Candidates: 10 crystals of space group P-3m1 that contain nitrogen. Wanted: a density of states near the Fermi level of 0.679 states/eV per atom, allowing 0.010 states/eV per atom. Each is calculated in turn with TPSS in VASP 6.6.1. From previous calculations, the mean nearest-neighbour distance of each candidate is as follows.

```
candidate,mean nearest-neighbour distance (Å)
CrMoN2,2.073
Zr2NbN3,2.264
HfMoN2,2.230
ZrMoN2,2.230
TaNb2CN2,2.197
Nb2VCN2,2.149
Zr2HfN3,2.269
WMoN2,2.187
Zr2TiN3,2.227
Hf2TeN2,2.336
```

For crystals of space group P-3m1 that contain nitrogen, a larger mean nearest-neighbour distance has mostly gone with a lower density of states near the Fermi level in earlier results. This guides the choice here.

1. Began with HfMoN2 and got 0.265 states/eV per atom.
2. Result below target. Next candidate CrMoN2, whose mean nearest-neighbour distance of 2.073 Å is smaller. It gives 0.672 states/eV per atom.

CrMoN2 gives 0.672 states/eV per atom, close enough to 0.679 states/eV per atom. Stopping here, two runs in all.